Locating the pressure at which LaIrGe3 (I4mm) attains a prescribed volume per atom

For LaIrGe3 (I4mm), the aim is to find the pressure at which the volume per atom comes to 19.337 Å³ within 0.050 Å³. Calculations with r2SCAN, carried out in the unnamed plane-wave code, settle the matter. Only the settings 0, 2, 4 and 6 GPa are open to calculation, which means that the value in question has to be located within this fixed set.

We begin at 0 GPa, where the calculation gives 19.988 Å³. It is known that pressure lowers the volume per atom. With the current value too high, this fixes the side on which the search must continue, and the run with 2 GPa returned 19.649 Å³. Taking the last two results as lying on a straight line gives an estimate of about 3.8 GPa for the target. The closest setting available is 4 GPa, where the calculation gives 19.338 Å³. This lies within the tolerance, and the search ends here.